# Screening crystals of space group I-4m2 for a target minimum optical phonon frequency

Among 10 crystals of space group I-4m2, a crystal with a minimum optical phonon frequency of 67.4 cm⁻¹, within 3.0 cm⁻¹, was sought. Candidates were calculated one after another using PET-OMAD-S+D3(BJ) in UPET 0.3.1.

For each candidate, the mean atomic mass was known beforehand:

| candidate | mean atomic mass (u) |
|---|---|
| YSc2InN4 | 43.71 |
| Al2GaSb2As | 73.69 |
| Cd5Te3Se2 | 110.28 |
| Mg4CdS5 | 36.99 |
| Al2BSb2As | 63.87 |
| MgZn2SeS2 | 49.69 |
| In5SbAs2P2 | 90.77 |
| Al5As2P3 | 37.77 |
| B5SbAs2P2 | 38.76 |
| AlGa2As2N | 55.05 |

For crystals of space group I-4m2, earlier results indicated that minimum optical phonon frequency mostly fell as mean atomic mass rose, with a higher mean atomic mass giving a lower minimum optical phonon frequency. Candidates were chosen accordingly.

1. Al5As2P3 was calculated first and gave 71.1 cm⁻¹.
2. The value was too high. The search moved to a higher mean atomic mass with YSc2InN4 (43.71 u), which gave 141.6 cm⁻¹.
3. Contrary to the rule of thumb, YSc2InN4 moved the result away from the target. This showed that mean atomic mass alone did not decide the outcome, and the search went on. To bring the value down toward the target, In5SbAs2P2 was taken next for its higher mean atomic mass of 90.77 u. The result was 34.8 cm⁻¹.
4. A straight line through the last two results gave about 76.41 u for the mean atomic mass at the target. The candidate left closest to this was Al2GaSb2As, at 73.69 u, and it gave 53.7 cm⁻¹.
5. The last two results, joined by a straight line, suggested a mean atomic mass of about 61.31 u. The next run was therefore for Al2BSb2As, at 63.87 u, and gave 69.0 cm⁻¹.

This crystal met the tolerance, and the search ended with it. In total, five runs were made.